Using PBEsol in the unnamed plane-wave code, we search for the share of Pt replaced by Pd at which the distance to the site's neighbours of Pt2Ge (P-62m) comes to 2.727 Å, allowing a deviation of 0.001 Å. The setting must come from the list 0, 5.56, 8.33 and 16.67 %, as these are the only values at which a run is possible.

The first run, at 8.33 %, gives 2.715 Å. We are below the target but cannot yet tell which way to move, so we calculate at 5.56 % as well. This gives 2.727 Å. The result is close enough to the target of 2.727 Å, so no further run is needed.